For AlAs (wurtzite) I look for the biaxial strain in the (10-10) plane that brings the mean nearest-neighbour distance to 2.4149 Å, give or take 0.0020 Å, using GFN1-xTB in tblite 0.8.0. I can only run the calculations at -3, -2, -1 and 0 %.

First run at −3 %: 2.3782 Å.

The last result is too low, and stretching a crystal usually moves its atoms apart. I therefore chose −2 % as the next setting. Result: 2.3896 Å.

Drawing a straight line through the last two results, I expect the target near +0.2 %. I run the closest setting, 0 %, and get 2.4148 Å.

Close enough to 2.4149 Å. I stop the search after three runs.

Table of all runs so far, in the order made:

```
strain (%),mean nearest-neighbour distance (Å)
-3,2.3782
-2,2.3896
0,2.4148
```